**Finding a set transverse speed of sound among crystals that contain magnesium**

This entry searches 10 crystals that contain magnesium for one with a transverse speed of sound of 4.698 km/s, within 0.100 km/s. Candidates are calculated one by one with PBE in VASP.

The volume per atom of each candidate is known from earlier calculations. The table lists them.

| candidate | structure | volume per atom (Å³) |
|---|---|---|
| MgBe3O4 | Cm | 8.3 |
| MgSc4ZnN4F4 | F-43m | 13.3 |
| Mg3Sn | Cu3Au type | 22.6 |
| Mg6SiGeSn | Imm2 | 23.2 |
| CaMgHN | I4_1md | 13.6 |
| MgCdTe2 | P3m1 | 35.4 |
| MgSc2SiO6 | P-6m2 | 11.0 |
| Mg2ZrHfO6 | R3 | 11.8 |
| Mg2ZnCdSe4 | P-42m | 26.7 |
| BaMg4Si3 | P4/mmm | 23.0 |

For crystals that contain magnesium, earlier results indicate that the transverse speed of sound is mostly lower where the volume per atom is larger. The search uses this to decide which candidate to try. The first candidate is BaMg4Si3. Its transverse speed of sound is 3.820 km/s. Too low. Next is a crystal with a smaller volume per atom, CaMgHN at 13.6 Å³. Result: 4.748 km/s. This is the crystal searched for. The search ends.